We search 9 crystals that contain lead for a maximum zone-centre phonon frequency without LO shift of 741.10 cm⁻¹, within 30.00 cm⁻¹. Each candidate is calculated in turn with SevenNet-0 in SevenNet 0.13.0. The bulk modulus of each candidate is known from earlier calculations. The values are listed below.

```
candidate	bulk modulus (GPa)
TiTaPb2O6 (Fm-3m)	175.31
Pb2SeS (P4/mmm)	46.51
ZrPbS2F2 (P4mm)	24.55
ZrRuPb2O6 (C2/m)	161.69
Li2Ta2PbO7 (I4/mmm)	108.91
CdPbSe2 (P4/mmm)	51.49
Zn2PbO4 (Cmmm)	123.33
ZnAg2PbS4 (I-42m)	56.77
GePb3S4 (P4/mmm)	47.33
```

In earlier results for crystals that contain lead, the bulk modulus and the maximum zone-centre phonon frequency without LO shift mostly rise together. A higher bulk modulus thus points to a higher maximum zone-centre phonon frequency without LO shift. This guides the choice.

For ZrRuPb2O6, the first candidate, the maximum zone-centre phonon frequency without LO shift is 677.13 cm⁻¹. Too low. The next candidate should have a higher bulk modulus. TiTaPb2O6, at 175.31 GPa, gives 749.89 cm⁻¹. The crystal matches the target within the tolerance. The search ends.